The goal is an in-plane stress of −1.62 GPa for Zn2CdHgS4 (P3m1), with a tolerance of 0.20 GPa, and the setting we vary is the biaxial strain in the (0001) plane. Each run is an r2SCAN calculation in VASP 6.6.1. Runs exist for -2, -1, +1 and +2 %. Those are the only settings we can pick from.

We start at +1 % and get 1.05 GPa. The current value is too high. It is known that more stretching needs more tensile stress. Following that, the next setting is −2 %, with a result of −2.26 GPa. If we draw a straight line through the last two runs, it reaches the target at about −1.4 %. The nearest setting we can use is −1 %, and that gives −1.11 GPa. The search stops with no setting found. The two neighbours −2 % and −1 % bracket the target, −1.62 GPa, but both results are outside the tolerance. We report −1 % as the closest, at −1.11 GPa, and note that a straight line between the two results reaches the target at about −1.4 %.